# Adjusting pressure to reach a specified volume per atom in Ni3Cu3Sn2 (Pmm2)

Which pressure gives Ni3Cu3Sn2 (Pmm2) a volume per atom of 13.39 Å³, to within 0.03 Å³? This is determined by calculations with PET-OMat-S in UPET. Only the settings 0, 2, 4 and 6 GPa are available for runs.

Run 1, at 0 GPa: 13.58 Å³. Because pressure lowers the volume per atom, a value that is too high calls for a move toward 2 GPa. That run gives 13.39 Å³. This is within the tolerance, and the search ends after two runs.